**The maximum zone-centre phonon frequency without LO shift of SnO2 (rutile) as a function of the pressure**

The question is this. At which pressure does the maximum zone-centre phonon frequency without LO shift of SnO2 (rutile) reach 820.34 cm⁻¹, within 4.00 cm⁻¹? Calculations with PBEsol in VASP will answer it. Only the settings 0, 5, 10 and 15 GPa can be computed. Values between them are not available.

The first setting is 0 GPa. It gives 733.07 cm⁻¹. The value from the first run is too low. That run used the outermost setting, so nothing lies further in that direction. We therefore turn to 5 GPa, and obtain 764.16 cm⁻¹. Drawing a straight line through the last two points, we expect the target near 14.0 GPa. The run at 15 GPa, the nearest setting, gives 818.11 cm⁻¹. This lies within the tolerance of the target, so the search ends.